Search among crystals of space group P-6m2 for a target Fermi velocity

Goal: among 12 crystals of space group P-6m2, a crystal with a Fermi velocity of 7.32 ×10⁵ m/s (within 0.20 ×10⁵ m/s). Each candidate was run singly with revPBE in SIESTA. Structures used here came from an earlier relaxation with PBEsol. Before the runs, the mean atomic mass of all candidates was available, as follows.

| candidate | mean atomic mass (u) |
|---|---|
| VSnH | 56.9 |
| HfWN2 | 97.6 |
| NiCu3 | 62.3 |
| TaNbP2 | 84.0 |
| Ta2AsP | 116.9 |
| Be3In | 35.5 |
| Be3Sn | 36.4 |
| HfMoN2 | 75.6 |
| NiAg3 | 95.6 |
| CrWN2 | 66.0 |
| In2CoCu | 88.0 |
| Be3Al | 13.5 |

The next candidate was chosen using earlier results for crystals of space group P-6m2, in which a higher mean atomic mass mostly came with a lower Fermi velocity. First candidate: TaNbP2. Its Fermi velocity came out as 3.67 ×10⁵ m/s. Since the value was too low, the next candidate needed a lower mean atomic mass. Be3In, at 35.5 u, was run and gave 7.95 ×10⁵ m/s. Linear estimate from the last two results: target at a mean atomic mass of about 42.6 u. Closest remaining candidate was Be3Sn (36.4 u). Result: 7.24 ×10⁵ m/s. Its result lay within the tolerance, so this was the crystal looked for. The search ended after three runs.